# Which of the crystals of space group I-42m has the wanted static permittivity

The task is to find, among 11 crystals of space group I-42m, one with a static permittivity of 8.9 ± 0.1. Candidates are calculated one by one with r2SCAN in the unnamed code.

The candidates and their band gaps from earlier calculations are listed in the table.

| candidate | band gap (eV) |
|---|---|
| Mg2AlAuTe4 | 1.66 |
| Zn2AlCuTe4 | 1.64 |
| BeAl2SiN4 | 4.04 |
| Rb3NbO8 | 3.33 |
| Be2InCuS4 | 2.06 |
| Mg2InAgS4 | 2.22 |
| GaCd2AgS4 | 1.45 |
| NaMg2AlTe4 | 2.87 |
| Mg2GaAgS4 | 2.62 |
| ZnGa2SiN4 | 3.00 |
| BeCd3S4 | 2.15 |

Earlier results on crystals of space group I-42m give a trend. Where the band gap is larger, the static permittivity is mostly lower. The choice of candidate follows it.

The first candidate is Rb3NbO8. Its static permittivity comes out at 8.2. The result is below the target, so a crystal with a smaller band gap comes next. This is NaMg2AlTe4, with 2.87 eV. Its result is 7.3. NaMg2AlTe4 moved the result the wrong way despite its band gap. The band gap does not decide everything. The search continues. With the result too low, the search moved to a smaller band gap: Zn2AlCuTe4 (1.64 eV), which gave 10.4. A straight line through the last two results puts the target at a band gap of about 2.24 eV. Of the candidates left, Mg2InAgS4 is closest, at 2.22 eV. It gives 7.5. By a straight line through the last two results, the target lies near a band gap of 1.94 eV. Be2InCuS4 comes closest among the rest (2.06 eV) and gives 9.0. This crystal is the one sought. No further candidates need checking.